The question here is at which strain along [001] under uniaxial stress the transverse strain of HfTiV2N4 (Pmm2) reaches -0.386 %, within 0.040 %. Calculations with r2SCAN in VASP are used to answer it. Calculations are available only at the following settings: -1.6, -0.8, +0.8 and +1.6 %.

The first run, at +0.8 %, gives -0.186 %.

The value so far is too high. Since a crystal that is stretched in one direction usually shrinks across it, the next setting to try is +1.6 %, which gives -0.366 %.

Since this agrees with -0.386 % within the tolerance, the search is complete after two runs.